Calculations with PBE in SIESTA 5.4.2 are run on one candidate at a time to find which of 9 films that contain silver has an electron affinity of 1.57 eV, within 0.10 eV. The geometries come from an earlier relaxation with PBEsol and were kept as they were for the present calculations.

For each candidate, the band gap is already available from earlier calculations and is collected in the table that follows.

```
candidate	crystal structure	film	band gap (eV)
CrAgS2(11-20)	R3m	6.9 Å	0.154
CuAgI2(11-20)	P3m1	4.3 Å	2.689
Ag2GeO3(100)	Pmmn	6.1 Å	0.215
Li3Ag2Br5(001)	–	14 Å, Ag at the surface	1.421
Ag8SeO3(111)	–	11 Å, Se at the surface	0.651
Ag2O(111)	–	11 Å, O at the surface	0.415
KAgSiO3(001)	C2/c	5.0 Å	2.727
Ag8SO3(111)	–	11 Å, S at the surface	0.648
AgO(001)	I4_1/a	11.5 Å	0.252
```

Earlier results for films that contain silver show that those with a larger band gap mostly have a smaller electron affinity, and this guided the choice of candidates.

The search begins with Li3Ag2Br5(001), and the calculation gives 3.48 eV. To bring the value down, the search turns to KAgSiO3(001), which has a larger band gap of 2.727 eV. Its result is 1.53 eV. This crystal is therefore the one the search was looking for, found after two runs.